Calculations with LDA in FLEUR were used to determine at which pressure the band gap of MnI2 (CdI2 type) comes to 0.63 eV, within 0.03 eV. The geometries were taken from an earlier relaxation with rev-vdW-DF2. Runs are available at 0, 2, 4 and 8 GPa and at no other settings, which means the setting in question can only be one of these.

The first run, at 8 GPa, gives 0.00 eV. The first run sat at one end of the available settings, and its value came out too low. That left settings on one side only, so the search moved to 2 GPa, which gave 0.41 eV. From a straight line through the last two runs, the target should be reached at about -1.2 GPa. The next run is therefore made at 0 GPa, the nearest setting available, and gives 0.64 eV. This satisfies the tolerance, and the search is complete.